For W2MoN3 (P-6m2), we searched for the biaxial strain in the (0001) plane yielding a minimum optical phonon frequency of 61.3 cm⁻¹ within 1.0 cm⁻¹, with each run calculated at the PET-MAD-S 1.6 level in UPET. Runs can be carried out only at -2, -1, 0, +1 and +2 %, with no intermediate settings.

The search starts at 0 % with a result of 66.1 cm⁻¹.

Being too high, this value called for a second run to establish the direction, and at +2 % we find 58.4 cm⁻¹.

According to a linear estimate from the last two runs, the target is reached at about +1.2 %. At +1 %, the closest available setting, we find 61.6 cm⁻¹.

The result lies close enough to 61.3 cm⁻¹ to fall within the tolerance, and no further runs are needed.